Calculations with PBE in VASP 6.6.1 are used to find at which pressure the Fermi velocity of InTe (rock salt) equals 9.7 ×10⁵ m/s, within 0.1 ×10⁵ m/s. Calculations are available only at 0, 1.5, 3, 4.5 and 6 GPa.

A first run at 0 GPa yields 9.2 ×10⁵ m/s.

The search began at the end of the range of settings, where the result came out too low. This leaves settings on one side only. With 1.5 GPa the calculation gives 9.6 ×10⁵ m/s. The target is reached within the tolerance, and the search finishes here.